This section finds the biaxial strain in the (11-20) plane at which the volume per atom of W6MoN7 (P-6m2) comes to 10.405 Å³, within 0.009 Å³, using calculations with CHGNet 0.3.0 in the chgnet package. Calculations are available only at 0, +1, +2 and +3 %.

The calculation at 0 %, the first in the series, gives 10.379 Å³.

So far the value is too low. It is known that stretching a crystal usually gives it more volume, and this points to +1 % as the next setting. The calculation there gives 10.426 Å³. No available setting meets the target of 10.405 Å³. Its value lies between the results for the neighbouring settings 0 % and +1 %, but both miss the tolerance. The nearest is +1 %, at 10.426 Å³, and a linear interpolation places the target at about +0.6 %.